Target: a phonon-limited resistivity at 300 K of 60.02 μΩ cm for Zr2Ni (I4/mcm), within 0.80 μΩ cm. The pressure is varied, and each run is calculated with PBEsol in the unnamed plane-wave code. Results can be obtained for 0, 1.5, 3 and 6 GPa, but not for intermediate or other settings.

Starting at 0 GPa, the result is 65.80 μΩ cm. With the value of the first run too high at the extreme setting, the search can proceed in one direction only. It continues with 1.5 GPa, giving 63.26 μΩ cm. A straight line through the two latest results meets the target near 3.4 GPa, so 3 GPa is run next. It gives 61.61 μΩ cm. Continuing in the same direction, a run at 6 GPa gives 57.82 μΩ cm. No available setting reaches the target of 60.02 μΩ cm within tolerance. The results for the neighbouring settings 3 GPa and 6 GPa bracket it, but neither is close enough. The closest is 3 GPa, with 61.61 μΩ cm, and a straight line between the two results reaches the target at about 4.3 GPa.